At which pressure does the volume per atom of Si9Pb (R3m) come to 20.659 Å³, within 0.090 Å³? We answered this with PET-MAD-S 1.6 calculations in UPET 0.3.1. Only 0, 2, 4 and 6 GPa are available as settings for the runs.

We started at 4 GPa. This gives 20.848 Å³. The current result is too high. Because pressure lowers the volume per atom, the search moved to 6 GPa, which gave 20.416 Å³. Neither 4 GPa nor 6 GPa gives a result within the tolerance, although the two settings are neighbours and the target of 20.659 Å³ lies between their results. The best result is 20.848 Å³, for 4 GPa. A straight line through both results reaches the target at roughly 4.9 GPa.